### Crystals of four elements: screening for a target minimum direct gap

This entry records a search among 13 crystals of four elements for one with a minimum direct gap of 2.74 eV, to within 0.10 eV. Candidates are calculated one after another using PBEsol in Quantum ESPRESSO.

The candidates and their formation energy, as obtained in earlier calculations, are as follows.

| candidate | structure | formation energy (eV/atom) |
|---|---|---|
| Ag2WSnO6 | R-3 | −1.326 |
| Sc2AlInO6 | P-6m2 | −2.878 |
| NaMgVO4 | Cmcm | −2.493 |
| NbAlPb2O6 | P4/mmm | −2.220 |
| ZrSi2GeO8 | I-42m | −2.404 |
| NaLaSn2O6 | I-42m | −2.171 |
| Al3In2As4P | Imm2 | −0.340 |
| MgZn2Cd3S6 | P3m1 | −0.799 |
| ZrTi2Pb3O9 | P4/mmm | −2.396 |
| CaZn2CdO4 | Pm | −1.697 |
| Hf3SnPb2O9 | P4/mmm | −2.557 |
| Cs2Ge2Br3Cl3 | P-4m2 | −1.336 |
| Zr2AuIrSn2 | R3m | −0.773 |

In earlier work on crystals of four elements, crystals with a higher formation energy have mostly shown a smaller minimum direct gap. The next candidate is chosen with this in mind.

For NbAlPb2O6, the first candidate, the calculation gave 0.84 eV. As the value is too low, the search moved to a lower formation energy, choosing Sc2AlInO6 (−2.878 eV/atom). The calculation gave 2.76 eV. This identifies the crystal in question, and no further candidates were examined.